Target: a density of 5.003 g/cm³, within 0.100 g/cm³. Candidates: 10 crystals that contain hafnium. Each is calculated in turn with MACE-MPA-0+D3(BJ) in MACE. The mean atomic mass is available for all candidates. The table shows it.

| candidate | structure | mean atomic mass (u) |
|---|---|---|
| ZrHf2Ti2S10 | C2 | 58 |
| Sr3HfTi2O9 | P4/mmm | 45 |
| MgSc4HfIn2O12 | C2 | 40 |
| BaHfAl2O6 | I-42m | 47 |
| HfSiO4 | C2/c | 45 |
| Hf4SeS7 | P3m1 | 85 |
| ZrHf4Se10 | C2/m | 106 |
| HfSnSe3S | P3m1 | 94 |
| MgSc3HfIn3O12 | C2 | 44 |
| KLaHfSnO6 | P4mm | 57 |

Earlier results cover crystals that contain hafnium. Within this group, the density is mostly higher when the mean atomic mass is higher. This trend guides the next choice.

The first candidate is BaHfAl2O6. Its density comes out as 7.109 g/cm³. The last result is too high. A crystal with a lower mean atomic mass is next. This is MgSc4HfIn2O12, with a mean atomic mass of 40 u. It gives 4.716 g/cm³. A straight line through the last two results puts the target at a mean atomic mass of about 41 u. Among those left, MgSc3HfIn3O12 comes nearest, at 44 u. It gives 4.995 g/cm³. The tolerance is met. This crystal is the result of the search.